The question is at which biaxial strain in the (001) plane the volume per atom of Ta5NbSb2 (P-4m2) reaches 18.619 Å³, to within 0.050 Å³. We answer it by calculation with r2SCAN in VASP 6.6.1. We should keep in mind that runs can only be made at the following settings: -2, -1, 0, +1 and +2 %.

The first run, at 0 %, gives 18.355 Å³. The value so far is too low. Since stretching a crystal usually gives it more volume, the next setting should lie on the side this indicates, and so we take +1 %, which gives 18.622 Å³. That lies within the tolerance of the target, so the search ends here. Between the runs, by interpolation, precisely 18.619 Å³ corresponds to about +0.99 %.